Using PET-OMat-S in UPET, we look for the biaxial strain in the (110) plane that brings the strain normal to the plane of ZnAl6Hg (P4/mmm) to -3.2 %, within 0.4 %. Keep in mind, though, that runs are possible at -2.4, -1.2, +1.2 and +2.4 % and nowhere in between.

We start at -1.2 %, which gives 1.9 %. The value so far is too high, and since a crystal that is stretched in a plane usually gets thinner across it, the next setting to try is +2.4 %, which gives -3.3 %. So +2.4 % is the setting we were after, with -3.3 % against a target of -3.2 %. That took two runs.